### A crystal with a given ionisation energy among films that contain selenium

Task: find which of 14 films that contain selenium has an ionisation energy of 5.500 eV within 0.060 eV, calculating the ionisation energy with r2SCAN in the unnamed code for one candidate at a time. From earlier calculations, the candidates have the following mean nearest-neighbour distances.

| candidate | crystal structure | film | mean nearest-neighbour distance (Å) |
|---|---|---|---|
| MgCdSe2(11-20) | R3m | 4.3 Å | 2.519 |
| Be4CdSe2S3(11-20) | R3m | 7.2 Å | 2.117 |
| PbSeO3(001) | P2_1/m | 19.2 Å | 1.861 |
| FeAsSe(010) | P2_1/c | 5.8 Å | 2.289 |
| Cd2SeS(110) | – | 8 Å, S at the surface | 2.593 |
| TlAgSe(010) | Pnma | 9.2 Å | 2.753 |
| Li3AlGa2Se3S3(010) | Cm | 11.0 Å | 2.373 |
| Sc2GeTe3Se(010) | Imm2 | 5.8 Å | 2.704 |
| Cd4HgTe4Se(100) | Imm2 | 4.5 Å | 2.699 |
| Cd2Hg2Te3Se(11-20) | R3m | 4.6 Å | 2.700 |
| ZnCdSeS(11-20) | R3m | 4.0 Å | 2.377 |
| Pb3Se2S(010) | Immm | 6.0 Å | 2.749 |
| Mg2Cd3Te3Se2(010) | Cm | 8.9 Å | 2.636 |
| Li2Nb2SeO5(10-11) | – | 9 Å, Se at the surface | 1.957 |

In earlier results for films that contain selenium, mean nearest-neighbour distances and ionisation energies mostly move in opposite directions, a larger mean nearest-neighbour distance going with a lower ionisation energy. This guides the choice.

1. ZnCdSeS(11-20) comes first and yields 6.196 eV.
2. Above the target, so a larger mean nearest-neighbour distance is needed: Cd4HgTe4Se(100), at 2.699 Å, gives 5.617 eV.
3. The result is too high. Pb3Se2S(010), with the larger mean nearest-neighbour distance of 2.749 Å, follows and gives 4.597 eV.
4. Below the target, so a smaller mean nearest-neighbour distance is needed: Cd2Hg2Te3Se(11-20), at 2.700 Å, gives 5.473 eV.

This crystal is therefore the answer, found after four runs.